This section looks for the strain along [001] under uniaxial stress at which the transverse strain of Ga2In2SbAs2P (Pmm2) is 0.3 %, within 0.1 %. All runs use revPBE+D3(BJ) in CP2K. The accessible settings are limited to -1.6, -0.8, +0.8 and +1.6 %, and no intermediate values can be run.

Starting at −1.6 %, the result is 0.6 %.

At this stage the value is too high. Given that a crystal that is stretched in one direction usually shrinks across it, −0.8 % is the setting to try next, and it gives 0.3 %. That result lies within the tolerance, so the search stops here after two runs.